We search 11 crystals of two elements for one with a volume per atom of 21.3 Å³, within 0.7 Å³. Each candidate is calculated in turn with PBE in VASP.

We already know the mean atomic mass of all candidates. It is listed here.

```
candidate           mean atomic mass (u)
K3C (Cu3Au type)                    32.3
TlRh2 (CdI2 type)                  136.7
WTe4 (F-43m)                       138.8
Si5P (P-6m2)                        28.6
MgB2 (fluorite)                     15.3
Sn3Cl5 (Pm-3m)                      66.7
Si7N (Cmc2_1)                       26.3
Sc3Fe (Cu3Au type)                  47.7
Zn4S (Pm-3m)                        58.7
Y3F2 (P-3m1)                        60.9
WS2 (P1)                            82.7
```

Among crystals of two elements, a higher mean atomic mass has in earlier results mostly gone with a larger volume per atom, and we use this to pick the next candidate.

We start with Sn3Cl5, which gives 28.7 Å³. This is too high, so we go to a crystal with a lower mean atomic mass: Si7N, whose mean atomic mass is 26.3 u. It gives 17.2 Å³. A linear estimate from the last two results places the target near a mean atomic mass of 40.7 u. The closest remaining candidate is Sc3Fe, with 47.7 u. It gives 19.4 Å³. Linear estimation from the last two results points to a mean atomic mass of about 66.2 u. Next is Y3F2, closest at 60.9 u, giving 22.5 Å³. From the last two results, a linear estimate suggests a mean atomic mass of about 55.8 u. We take Zn4S, the nearest remaining crystal at 58.7 u, and get 20.9 Å³. So this is the crystal that matches the target of 21.3 Å³, and the search ends.